The task is to find which of 10 crystals of three elements has an effective electron mass of 0.36 mₑ, within 0.02 mₑ. The effective electron mass is calculated for one candidate at a time with PBE+D4 in CP2K 2026.2.

From previous calculations, the following values of the minimum direct gap are known for the candidates.

| candidate | structure | minimum direct gap (eV) |
|---|---|---|
| Mg2PCl | P-6m2 | 0.857 |
| MgZn2Se3 | I-4m2 | 1.590 |
| NaBiO2 | C2/c | 0.867 |
| In2SeS | P-6m2 | 0.370 |
| CsAgO | I4/mmm | 1.503 |
| CaCdCl4 | P2/m | 3.724 |
| NaAgO | I4/mmm | 1.411 |
| In2SeS | P-3m1 | 0.494 |
| AlCuCl4 | P2/m | 1.596 |
| CaCdBr4 | P2/m | 2.988 |

In earlier work on crystals of three elements, crystals with a larger minimum direct gap have mostly shown a larger effective electron mass. The next candidate is chosen with this in mind.

For MgZn2Se3, the first candidate, the calculation gave 0.12 mₑ.

Too low. Following the rule of thumb, CaCdBr4 was chosen next for its larger minimum direct gap of 2.988 eV, and it gave 0.37 mₑ.

The result matches the target of 0.36 mₑ, so this is the crystal that was looked for. The search took two runs.